We want to find the thickness of a hydrogen-capped film with (110) faces at which SiGe (zinc blende) has an ionisation energy of 4.707 eV, allowing a tolerance of 0.030 eV. The calculations use LDA in GPAW 26.7.0. Before these calculations, all structures were relaxed with PBE. We were able to run the calculations at 4, 7.9, 11.9 and 15.8 Å, and at no other settings.

At 15.8 Å, the starting point, the result is 4.554 eV.
With the first run at the extreme setting and its value too low, there is no room to move outward. The search proceeds with 7.9 Å and obtains 4.710 eV.
The result is close enough to the target of 4.707 eV, and the search stops after two runs.